The target is a formation energy of −0.238 eV/atom for RbHg4As3 (P4/mmm), within 0.010 eV/atom. The setting to vary is the share of Hg replaced by Cd. Each run uses PBE in Quantum ESPRESSO. Runs are possible only at 0, 25, 50, 75 and 100 %.

The first run is at 75 %. It gives −0.169 eV/atom. The result is too high. To find which way to go, the next run is at 25 %. It gives −0.041 eV/atom. The value moved away from the target. We turn around and run at 100 %. It gives −0.236 eV/atom. The result is close enough to −0.238 eV/atom. The search ends after three runs.